The biaxial strain in the (10-10) plane at which the strain normal to the plane of AlAgS2 (P3m1) reaches 0.31 %, within 0.08 %, was sought by calculations at the SCAN+rVV10 level with VASP 6.6.1. Runs are available at -1, -0.5, +0.5 and +1 % only.

A first calculation was made at −1 %, yielding 0.80 %. So far the result is too high. It is known that a crystal that is stretched in a plane usually gets thinner across it. Accordingly, +0.5 % is chosen as the next setting, and −0.58 % is obtained.

A linear estimate from the two most recent runs gives about −0.47 %. Since −0.5 % is the nearest available setting, it was used. The result was 0.36 %. The target of 0.31 % is thus met within the tolerance, and the search is ended after three runs.